### Search over biaxial strain in its plane for a chosen mean nearest-neighbour distance of InSe (single layer)

I looked for the biaxial strain in its plane that gives InSe (single layer) a mean nearest-neighbour distance of 2.74 Å, allowing 0.01 Å either way. The calculations use PBE in VASP. The available runs cover 0, +1.2, +2.4 and +4.8 % and nothing in between.

The run at +2.4 % comes out at 2.71 Å. With the value too low, I used what is known from physics: stretching a crystal usually moves its atoms apart. That pointed me to +4.8 %, and the run gave 2.73 Å. This lies close enough to the target of 2.74 Å, and I stopped after two runs.